We searched 13 crystals of space group C2/m for one with a longitudinal speed of sound of 5.773 km/s, within 0.100 km/s. Each candidate was calculated in turn with SevenNet-l3i5 in SevenNet 0.13.0.

The table below lists the mean nearest-neighbour distance of each candidate from earlier calculations.

| candidate | mean nearest-neighbour distance (Å) |
|---|---|
| Na6ZnAl2 | 2.95 |
| Lu2Pb2O7 | 2.11 |
| Ti2Cr2C3 | 2.00 |
| AgIrRu2 | 2.69 |
| Ta2As3 | 2.59 |
| Ta8Ag2O21 | 2.00 |
| ScAlInN3 | 2.07 |
| Rb8NbGaO8 | 2.29 |
| Cd4PbS5 | 2.74 |
| Na8NbGaO8 | 2.09 |
| Lu3In2P5 | 2.75 |
| Mg2Si2GeO8 | 1.72 |
| SiGePb2O8 | 1.88 |

We guided the choice by a trend seen in earlier results for crystals of space group C2/m. Those with a larger mean nearest-neighbour distance mostly show a lower longitudinal speed of sound.

1. Rb8NbGaO8 was calculated first. It gives 2.591 km/s.
2. To raise the result, we chose Mg2Si2GeO8, whose mean nearest-neighbour distance is smaller (1.72 Å). This gives 7.457 km/s.
3. A straight line through the last two results points to a mean nearest-neighbour distance near 1.92 Å. The nearest candidate left is SiGePb2O8 (1.88 Å), and it gives 5.706 km/s.

The result is within the tolerance, so the search ends with this crystal after three runs.